Selecting one of the crystals that contain oxygen by band gap

Which of 11 crystals that contain oxygen has a band gap of 4.406 eV, within 0.200 eV? I calculated the band gap with PBEsol in Quantum ESPRESSO 7.5, one candidate at a time.

The table below lists the mean nearest-neighbour distance of each candidate, taken from earlier calculations.

| candidate | mean nearest-neighbour distance (Å) |
|---|---|
| SrZr3O6 (P4/mmm) | 2.200 |
| MgCu2SiO4 (P-3m1) | 1.838 |
| BaSrO4 (Cmmm) | 1.862 |
| Li2Si2O5 (I4_1/a) | 1.677 |
| ZnCu2O4 (I4_1/amd) | 1.851 |
| ZnCoSO (P3m1) | 2.039 |
| NbGaSe2O2 (Cmmm) | 2.199 |
| BaSO4 (F-43m) | 1.739 |
| ZnSnO3 (R32) | 2.030 |
| CaZnCdO3 (P3m1) | 2.081 |
| LaHO2 (P2_1/m) | 1.686 |

For crystals that contain oxygen, earlier results indicate that a larger mean nearest-neighbour distance mostly goes with a smaller value of band gap, and I chose the candidates with this in mind. I started with SrZr3O6, which gives 0.000 eV. That is too low, so I turned next to a crystal with a smaller mean nearest-neighbour distance: BaSO4, whose mean nearest-neighbour distance is 1.739 Å. It gives 4.571 eV. This crystal is the one I was looking for.